Search over 10 crystals that contain aluminium for a Young's modulus of 198.12 GPa within 10.00 GPa. Method: PET-OMat-S+D3(BJ) in UPET, one candidate per run.

From earlier calculations, the candidates have the following formation energies.

```json
[
  {"candidate": "MgZn2Al3Sb3Te3", "structure": "Cm", "formation energy (eV/atom)": -0.271},
  {"candidate": "AlB2AsP2", "structure": "Imm2", "formation energy (eV/atom)": -0.175},
  {"candidate": "Nb3Al3N8", "structure": "Pm", "formation energy (eV/atom)": -0.906},
  {"candidate": "AlInSbP", "structure": "Cm", "formation energy (eV/atom)": -0.176},
  {"candidate": "Al2Ga4Sb3As3", "structure": "P3m1", "formation energy (eV/atom)": -0.185},
  {"candidate": "InAlN2", "structure": "P-4m2", "formation energy (eV/atom)": -0.731},
  {"candidate": "ScAl2Ga2N5", "structure": "P-1", "formation energy (eV/atom)": -1.023},
  {"candidate": "Sc2Al2InN5", "structure": "R-3m", "formation energy (eV/atom)": -1.308},
  {"candidate": "AlGa2SbP2", "structure": "Cm", "formation energy (eV/atom)": -0.303},
  {"candidate": "AlGaBiSb", "structure": "I2_12_12_1", "formation energy (eV/atom)": 0.044}
]
```

For crystals that contain aluminium, earlier results link a higher formation energy mostly to a lower Young's modulus. The next candidate is picked accordingly.

The first run, for Al2Ga4Sb3As3, gives 81.86 GPa.

Too low, hence InAlN2, with formation energy −0.731 eV/atom, which is lower. It gives 204.55 GPa.

The result meets 198.12 GPa within the tolerance, and this crystal is the one looked for.